On the pressure required for a given lattice parameter a of WSiSn2O8 (R3m)

This problem asks for the pressure that brings the lattice parameter a of WSiSn2O8 (R3m) to 5.76 Å, within 0.01 Å. Each run is a PET-MAD-S 1.6 calculation in UPET. Runs are possible at 0, 0.5, 1 and 2 GPa, and at no intermediate or other setting.

The search begins at 0 GPa, where the result is 5.82 Å. The current value is too high. It is known that pressure usually shortens the lattice parameters, so the search continues with 1 GPa, which yields 5.79 Å.

A linear estimate from the last two results places the target at about 2.00 GPa. The closest setting available, 2 GPa, gives 5.76 Å. At 2 GPa, the value of 5.76 Å meets the target of 5.76 Å, and the search is complete after three runs.